Among 11 crystals of space group P3m1 that contain oxygen, one with a volume per atom of 36.837 Å³, within 0.300 Å³, is sought. Each candidate gets its own PBE calculation in VASP.

Each candidate is listed with its mean atomic mass, which is already known.

```json
[
  {"candidate": "CdCu5O6", "mean atomic mass (u)": 43.8},
  {"candidate": "MgZn4CdO6", "mean atomic mass (u)": 41.2},
  {"candidate": "Rb2Al2BiSbO7", "mean atomic mass (u)": 51.4},
  {"candidate": "ZnCoO2", "mean atomic mass (u)": 39.1},
  {"candidate": "MgZn4SnO6", "mean atomic mass (u)": 41.7},
  {"candidate": "YTiO3", "mean atomic mass (u)": 37.0},
  {"candidate": "Mg4SiGeO8", "mean atomic mass (u)": 23.3},
  {"candidate": "LaCuO2", "mean atomic mass (u)": 58.6},
  {"candidate": "CaZn3Cd2O6", "mean atomic mass (u)": 46.4},
  {"candidate": "Ba2SeO", "mean atomic mass (u)": 92.4},
  {"candidate": "CrNiO2", "mean atomic mass (u)": 35.7}
]
```

For crystals of space group P3m1 that contain oxygen, earlier calculations found a larger volume per atom mostly where the mean atomic mass is higher. The next candidate is picked on that basis.

CrNiO2 is calculated first and gives 9.832 Å³. To raise the result, the next crystal has a higher mean atomic mass: Ba2SeO, at 92.4 u. Its calculation gives 37.030 Å³. The search ends here, with this crystal as the answer.